### Choice of pressure for a required lattice parameter c in BiSbO4 (Cmmm)

This memo tracks a search on BiSbO4 (Cmmm). The pressure is varied until the lattice parameter c is 3.2985 Å within 0.0030 Å. All runs use PBE in Quantum ESPRESSO. Runs are possible at 0, 4, 8 and 12 GPa only.

At 0 GPa, the first calculation gives 3.3203 Å. The value so far is too high. Since pressure usually shortens the lattice parameters, the next setting is 8 GPa. It gives 3.2765 Å. The last two points, joined by a straight line, hit the target near 4.0 GPa. Next run: 4 GPa. Result: 3.2975 Å. This falls within the tolerance, and the search is done.